Calculations at the AM05 level in SIESTA are used here to find at which biaxial strain in the (110) plane the maximum atomic spin moment of TaRuPb2O6 (P4/mmm) equals 0.430 μB, within 0.007 μB. All structures come from an earlier relaxation with r2SCAN. For now, the runs are limited to the settings -2, -1, 0, +1 and +2 %.

Starting at 0 %, the calculation gives 0.532 μB. Since the value is too high and a single run gives no direction, +2 % is tried next, with a result of 0.577 μB. Since the value moved the wrong way, -1 % is tried next, with a result of 0.495 μB. Since the value moved the right way but fell short, -2 % is tried next, with a result of 0.433 μB. With this result inside the tolerance, no further runs are needed.

For reference, all runs carried out so far are collected here in the order they were made.

```
strain (%)  max. spin moment of an atom (μB)
0                                      0.532
2                                      0.577
-1                                     0.495
-2                                     0.433
```